We look for the pressure that brings the lattice parameter b of HfNiSi2 (Pmm2) to 12.45 Å, with a tolerance of 0.02 Å, using PBEsol calculations in VASP. The runs are restricted to 0, 5, 10 and 20 GPa, and no other settings can be used.

The first calculation is made at 5 GPa and gives 12.68 Å.

At this stage the value is too high. We know that pressure usually shortens the lattice parameters, so we move to 10 GPa and obtain 12.60 Å.

A linear estimate from the last two runs puts the target at about 19.4 GPa. The nearest setting we can use is 20 GPa, giving 12.45 Å.

As this falls within the tolerance, we stop the search, having made three runs in total.